For TiO2 (P6_3/mmc), the pressure is sought that gives a lattice parameter c of 9.80 Å to within 0.01 Å. Each setting is evaluated with Buckingham in LAMMPS. Calculations are available only at 0, 2, 4, 6 and 8 GPa, so the question can be answered only for these settings.

At 4 GPa, the initial calculation yields 9.65 Å. As the result is too low and pressure usually shortens the lattice parameters, the search moves to 0 GPa. That run gives 9.80 Å. This lies within the tolerance, and the search ends.